For Si2GeC (I-42d), which thickness of a film with (110) faces gives a mean nearest-neighbour distance of 1.9862 Å, within 0.0020 Å? We answer this with calculations in GPAW, using PBEsol. A run may be requested at 3.5, 5.3, 7 and 8.8 Å, but not at any other setting.

The first run, at 8.8 Å, gives 2.0008 Å.

With the first setting already at the limit of the range and its result too high, every remaining candidate lies on one side. Next in line is 5.3 Å, with a result of 1.9822 Å.

As the target lies between the results for 5.3 Å and 8.8 Å, a run at 7 Å, between them, comes next. It gives 1.9876 Å.

This is within the tolerance of the target, and the search is complete.

Taken together, the runs form the table below, arranged in the order in which they were made.

| thickness (Å) | mean nearest-neighbour distance (Å) |
|---|---|
| 8.8 | 2.0008 |
| 5.3 | 1.9822 |
| 7 | 1.9876 |